We search 9 crystals that contain lutetium for one with a maximum zone-centre phonon frequency without LO shift of 255.59 cm⁻¹ within 10.00 cm⁻¹, calculating maximum zone-centre phonon frequency without LO shift with PET-OMat-S in UPET 0.3.1 for one candidate at a time. Previously calculated mean nearest-neighbour distances for all candidates are as follows.

```
candidate	structure	mean nearest-neighbour distance (Å)
LuPd3	Cu3Au type	2.882
LuN2	fluorite	2.320
LuCo5	P6/mmm	2.482
LuZnInNi	F-43m	2.839
KLuHf2Se6	Amm2	2.702
LuMnCoSi2	I-4m2	2.447
LuMn2Sb2	P-3m1	2.778
LuScAl2O6	P-3m1	1.934
Lu2Ru3Si5	Ibam	2.500
```

The selection is guided by earlier results for crystals that contain lutetium: in these, the maximum zone-centre phonon frequency without LO shift mostly falls as the mean nearest-neighbour distance rises. For LuMnCoSi2, the first candidate, the calculated maximum zone-centre phonon frequency without LO shift is 405.52 cm⁻¹. The next candidate, KLuHf2Se6, has a larger mean nearest-neighbour distance of 2.702 Å, chosen because the last result was too high. Its result is 253.32 cm⁻¹. This crystal meets the criterion. The search ends after two runs.